## SiGe (R-3m): dependence of the strain normal to the plane on biaxial strain in the (0001) plane

The aim is to find the biaxial strain in the (0001) plane at which the strain normal to the plane of SiGe (R-3m) equals 0.5 % to within 0.1 %. Calculations were performed with Tersoff in LAMMPS. The computed settings are restricted to -2, -1, +1 and +2 %.

At +2 %, the first calculation yields −0.9 %. The value obtained so far is too low, and a crystal that is stretched in a plane usually gets thinner across it. The search therefore moved to −1 %, where the result is 0.5 %. This value lies within the tolerance of the target, and the search stops here.